This experiment determines, with PBE in VASP 6.6.1, the strain along [0001] under uniaxial stress at which SrEuTeSe (R3m) has a volume per atom within 0.03 Å³ of 32.46 Å³. The available settings are limited to -4.5, -3, -1.5 and 0 %, and each run uses one of these.

An initial run at 0 % returns 33.03 Å³.

The current result is too high. It is known that stretching a crystal usually gives it more volume, so the search moves to -3 %, where the value is 32.64 Å³.

Drawing a straight line through the two latest results puts the target near -4.4 %, so the next run is at -4.5 %. It gives 32.45 Å³.

At -4.5 %, with 32.45 Å³, the target is met. The search took three runs.